Here 9 crystals of four elements are screened for a band gap of 3.3 eV, with a tolerance of 0.1 eV, by calculating one candidate after the other with revTPSS in VASP 6.6.1. These calculations start from structures that had already been relaxed with PBE. The mean atomic mass, known beforehand for all candidates, is given in the table below.

| candidate | structure | mean atomic mass (u) |
|---|---|---|
| SiGe2PbO8 | C2 | 42.38 |
| Sr2Li2Mg2O5 | P-3m1 | 28.88 |
| Li2NbSbO6 | R3 | 32.45 |
| ZrRuPb2O6 | P4/mmm | 70.27 |
| TiNbW2Si4 | Pmm2 | 77.60 |
| TiSnPb2O6 | Amm2 | 67.70 |
| AlGaIn2Sb4 | P-4m2 | 101.67 |
| ZrHfW2Si2 | P-62m | 115.59 |
| Mg2TiGeO6 | R3 | 26.51 |

Among crystals of four elements, earlier results indicate that a higher mean atomic mass usually goes with a smaller band gap. That trend is used to guide the search.

Starting with SiGe2PbO8, the calculation gives 1.8 eV. That is too low, so the next candidate should have a mean atomic mass that is lower: Mg2TiGeO6, with 26.51 u. It gives 3.3 eV. That matches the target of 3.3 eV, and the search ends after two runs.